Search over biaxial strain in the (100) plane for a wanted volume per atom of TiNbO4 (Cmmm)

The aim was to find the biaxial strain in the (100) plane at which the volume per atom of TiNbO4 (Cmmm) reached 10.67 Å³, within 0.03 Å³. Calculations with PBEsol in VASP 6.6.1 were used to answer this. The set of settings at which runs could be made was restricted to -3, -2, -1 and 0 %.

The first run, at 0 %, gave 11.02 Å³.

Because stretching a crystal usually gives it more volume, a result that was too high indicated which side to search next. The workflow ran -1 % and obtained 10.84 Å³.

The last two runs, joined by a straight line, pointed to about -1.9 %. At -2 %, the closest available setting, the result was 10.66 Å³.

This value was accepted as within the tolerance, which ended the search.